Calculations with GFN1-xTB in tblite determine at which biaxial strain in its plane the film height of ZrS2 (single layer) reaches 2.572 Å, to within 0.008 Å. No setting other than -2, -1, 0, +1 and +2 % can be run.

At 0 %, the first run yields 2.609 Å. Above the target, and with one run the way to go is unclear. The run at -2 % gives 2.685 Å.

Drawing a straight line through the last two points puts the target near +1.0 %. At +1 %, the nearest available setting, the value is 2.571 Å. This matches the target within the tolerance. The search ends here, after three runs.